Finding a crystal with a set mean nearest-neighbour distance among crystals that contain antimony

Among 13 crystals that contain antimony, which reaches a mean nearest-neighbour distance of 3.190 Å to within 0.030 Å? UPET calculations with PET-OMat-S, one candidate at a time, will tell.

For all candidates, the mean atomic mass is known in advance:

| candidate | mean atomic mass (u) |
|---|---|
| Al3Ga3Sb2As4 (Cm) | 69.44 |
| CuSbTe2 (P3m1) | 110.13 |
| VPb2SbO6 (Pmm2) | 68.31 |
| In2B2SbAsN2 (R3m) | 59.49 |
| K2Mg2BiSb (P4mm) | 76.26 |
| Zn2GeSbP (P4mm) | 71.22 |
| ZnSiSbAs (C2) | 72.54 |
| Al2In2SbAs2P (Pmm2) | 73.27 |
| VSbC2 (P6_3mc) | 49.18 |
| PbSb2O6 (R-3m) | 60.75 |
| Al5In3Sb4P2N2 (Cm) | 66.02 |
| AgSbS2 (R3m) | 73.44 |
| Al5GaSbP5 (Cm) | 40.11 |

The mean atomic mass serves as a guide here, since earlier results for crystals that contain antimony show that a higher mean atomic mass mostly comes with a larger mean nearest-neighbour distance.

Al5GaSbP5 comes first and gives 2.404 Å.

Below the target. Next is K2Mg2BiSb, whose mean atomic mass is higher at 76.26 u, with a result of 3.210 Å.

This is the crystal that was looked for. Total: two runs.